Find, among 13 crystals that contain lithium, one with a Young's modulus of 86.67 GPa within 6.00 GPa. Each candidate is calculated in turn with PBEsol in the unnamed plane-wave code.

Below, volume per atom for each candidate, taken from earlier calculations.

| candidate | volume per atom (Å³) |
|---|---|
| LiLaGe (P6_3mc) | 22.69 |
| Li4Ti3Nb (Im-3m) | 15.13 |
| LiCuBrCl (P3m1) | 20.83 |
| Cs2LiGaH6 (P-3m1) | 15.33 |
| LiNbO3 (R3c) | 10.52 |
| Li2BeSnS4 (I-4) | 19.36 |
| Li5MoAsPN (Pmmm) | 12.73 |
| LiCuO2 (R-3m) | 8.54 |
| LiAlTe2 (I-42d) | 29.46 |
| Li7NbO6 (R3) | 9.13 |
| Li2AuP (P6_3/mmc) | 14.98 |
| LiInS2 (I-42d) | 22.40 |
| LiGa2 (fluorite) | 16.80 |

Earlier results for crystals that contain lithium show volume per atom and Young's modulus mostly moving in opposite directions: a larger volume per atom, a lower Young's modulus. The next candidate is chosen accordingly.

1. Calculating Li7NbO6 first yields a Young's modulus of 146.65 GPa.
2. Too high, so the next pick has a larger volume per atom: Cs2LiGaH6, 15.33 Å³, giving 35.58 GPa.
3. By a straight line through the last two points, the target needs a volume per atom near 12.48 Å³. Li5MoAsPN, with 12.73 Å³, is closest among the rest and yields 133.14 GPa.
4. The last two results, on a straight line, meet the target at a volume per atom of about 13.97 Å³. Nearest among those left: Li2AuP, 14.98 Å³, giving 83.87 GPa.

This is the crystal sought, found after four runs.